Using Quantum ESPRESSO with LDA, we search for the biaxial strain in the (001) plane at which the mean nearest-neighbour distance of SiGeSn2 (Pmm2) equals 2.5314 Å within 0.0008 Å. The set of available settings is limited to -0.5, 0, +0.5 and +1 %.

The first run, at 0 %, gives 2.5267 Å. At this stage the value is too low. We know that stretching a crystal usually moves its atoms apart, so we move to +0.5 % and obtain 2.5318 Å. The target of 2.5314 Å is met within the tolerance, and the search ends here. For exactly 2.5314 Å, interpolation between the runs gives about +0.461 %.